This part looks for a crystal among 12 crystals of three elements whose refractive index is 2.40, with a tolerance of 0.04. Candidates are calculated one after the other with PBE, using VASP. From previous calculations, the minimum direct gap is known for all of the candidates. These values are collected in the table.

```
candidate         structure  minimum direct gap (eV)
ZrTiO4                I-4m2                     2.48
ScTaO4                P-4m2                     2.88
Li2ClF               P4/mmm                     6.62
KNbO3      cubic perovskite                     2.17
LiScO2                P-6m2                     3.06
HfTiO4                F-43m                     4.00
K2CO3                  C2/c                     3.75
LiAuCl2                R-3m                     1.41
LiBeBi             P6_3/mmc                     1.31
TiZnO3                  R-3                     3.05
RbScF4               P4/mbm                     6.05
ZrZnO3                  R3c                     3.56
```

Earlier results for crystals of three elements show that those with a larger minimum direct gap mostly have a lower value of the refractive index. This was used to guide the choice of candidates. For the first candidate, ScTaO4, the calculated refractive index is 2.46. This is too high, so the next candidate has a larger minimum direct gap: TiZnO3, with 3.05 eV. It gives 2.41. TiZnO3 reaches the target, with a value of 2.41. In total, two runs were needed.